The task is to find the strain along [100] under uniaxial stress at which HfTi2CN2 (Imm2) has a uniaxial stress of 4.1 GPa. A result within 0.4 GPa counts. We use PET-OMAD-S in UPET. Keep in mind that we cannot pick any setting we like. Runs exist for -1, -0.5, +0.5 and +1 % and nothing else.

Run one, at +0.5 %, gives 2.1 GPa.

Physics tells us that more stretching needs more tensile stress. The value is too low, so we step to +1 %. The result is 4.1 GPa.

This is within the tolerance, and the search ends. In total we made two runs.